Which of 9 crystals of space group I-4 has a volume per atom of 17.495 Å³, within 0.400 Å³? The volume per atom is calculated with PBE in VASP 6.6.1, one candidate at a time.

The candidates are listed with their known mean atomic masses:

| candidate | mean atomic mass (u) |
|---|---|
| ZnAlGaSe4 | 68.28 |
| LiLaZrHfO6 | 51.16 |
| CuSO4 | 26.60 |
| LiMnPO4 | 22.41 |
| ScTi2TaO8 | 37.47 |
| Ba2WMoO8 | 56.87 |
| LiFePO4 | 22.54 |
| Mn5Pd5B2 | 69.03 |
| CsLiTeO4 | 47.35 |

In earlier results for crystals of space group I-4, the volume per atom is mostly larger where the mean atomic mass is higher. This was taken as a guide for the search among crystals of space group I-4.

1. The first candidate is ZnAlGaSe4. Its volume per atom comes out as 24.972 Å³.
2. The value exceeds the target. A lower mean atomic mass is chosen, that of ScTi2TaO8 (37.47 u), giving 10.579 Å³.
3. A straight line through the last two results puts the target at a mean atomic mass of about 52.27 u. Of those left, LiLaZrHfO6 comes nearest (51.16 u) and gives 13.440 Å³.
4. Since the result is too low, Ba2WMoO8 follows, its mean atomic mass being higher at 56.87 u. It gives 17.530 Å³.

The crystal sought is therefore this one. No further candidates were examined.